Goal: find the biaxial strain in the (0001) plane that brings the density of WTeSe (P6_3mc) to 9.40 g/cm³ within 0.02 g/cm³, using r2SCAN+D3(BJ) calculations in the unnamed code. I can run the calculation at -1.5, -0.75, 0, +0.75 and +1.5 % and at no other setting.

Starting point: 0 %, with a result of 9.47 g/cm³.

Status: the value is too high. From physics, stretching a crystal usually lowers its density. I therefore ran +0.75 % next, which returned 9.36 g/cm³. I have to report that none of the settings fits. 0 % and +0.75 % are neighbours and bracket 9.40 g/cm³, but both are outside tolerance. Of the two, +0.75 % is closer at 9.36 g/cm³. A linear estimate between them gives about +0.48 %.